### Adjusting share of Si replaced by Ge to reach a set formation energy for Si3N4 (Fd-3m)

Objective: a formation energy of 0.002 eV/atom ± 0.050 eV/atom for Si3N4 (Fd-3m), reached by adjusting the share of Si replaced by Ge. Method: MACE-MPA-0, run in MACE. The available settings are limited to 0, 33.3, 66.7, 83.3 and 100 %, and no runs are possible in between.

A first run at 33.3 % gives a value of -0.729 eV/atom. The value falls short of the target. To establish which way to go, a run at 0 % follows. It gives -1.017 eV/atom. The value moved away from the target, so 66.7 %, on the opposite side, is run next. Result: -0.338 eV/atom. Correct direction, insufficient step. Continuing to 83.3 % gives -0.155 eV/atom. The last two runs, joined by a straight line, point to roughly 98 %. Run at 100 %: 0.018 eV/atom. This agrees with the target within tolerance, which ends the search.